The question here is the biaxial strain in the (0001) plane at which CrMoSe2S2 (P3m1) attains a volume per atom of 18.451 Å³, within 0.050 Å³, and it is answered by calculations with rev-vdW-DF2 in VASP 6.6.1. Runs could be performed at -2.4, -1.2, 0, +1.2 and +2.4 % and at no other settings.

The search begins at -2.4 %, which gives 17.945 Å³.

The value so far was too low. Since stretching a crystal usually gives it more volume, the next run moved to 0 %, which gave 18.476 Å³.

The result falls within the tolerance, which concluded the search.